For CuBC4N4 (P-43m), we search for the biaxial strain in the (111) plane that yields a volume per atom of 15.76 Å³, allowing a deviation of 0.03 Å³. Each trial is a calculation with N12 in VASP. A run is possible at each of -2.4, -1.2, 0, +1.2 and +2.4 %, and these are the only settings we can use.

The first run, at 0 %, gives 15.54 Å³. The result up to this point is too low. It is known that stretching a crystal usually gives it more volume, so the setting has to be shifted accordingly, and with +2.4 % the calculation gives 15.78 Å³. This lies within the tolerance of the target, so the search ends here.